We want to find the strain along [001] under uniaxial stress at which BaSrZrTiO6 (F-43m) has a minimum direct gap of 2.739 eV, to within 0.009 eV. The calculations use r2SCAN in VASP 6.6.1. Keep in mind that the runs are limited to 0, +1.5, +3 and +4.5 %.

The first run, at 0 %, gives 2.858 eV.
We started at the edge of the range and landed too high. From here the search can only go one way, so we try +3 %. This gives 2.736 eV.
This is within the tolerance, and no further runs are needed.